This search finds the share of In replaced by Ga that brings the formation energy of ScIn3O6 (R3) to -2.3480 eV/atom, with a tolerance of 0.0100 eV/atom. All runs were done with PBEsol in VASP. Only the settings 0, 33.3, 66.7 and 100 % can be used here, so any value in between has to be judged from these runs.

Run 1 is at 0 % and yields -2.1381 eV/atom.

Starting from an extreme setting, the first result was too high. Settings on that side are exhausted by definition, so we move inward to 66.7 %. The result there is -2.2713 eV/atom.

The last step went the right way but not far enough. Going further, to 100 %, gives -2.3509 eV/atom.

That meets the target within the tolerance, which ends the search after three runs.

The table below lists all runs described above, in the order in which they were made.

| share replaced (%) | formation energy (eV/atom) |
|---|---|
| 0 | -2.1381 |
| 66.7 | -2.2713 |
| 100 | -2.3509 |